**Density of Si2SnC (Pmm2) as a function of pressure**

The aim is to find the pressure at which Si2SnC (Pmm2) has a density of 4.62 g/cm³ within 0.02 g/cm³, using PBEsol calculations in GPAW 26.7.0. Runs are available only at 0, 2.5, 5 and 10 GPa.

The first run, at 10 GPa, gives 4.88 g/cm³.

Because pressure raises the density, a value that is too high calls for a move toward 5 GPa. That run gives 4.70 g/cm³.

The last two results, joined by a straight line, point to about 2.8 GPa. We run the nearest available setting, 2.5 GPa, and obtain 4.61 g/cm³.

This is within the tolerance, and the search ends.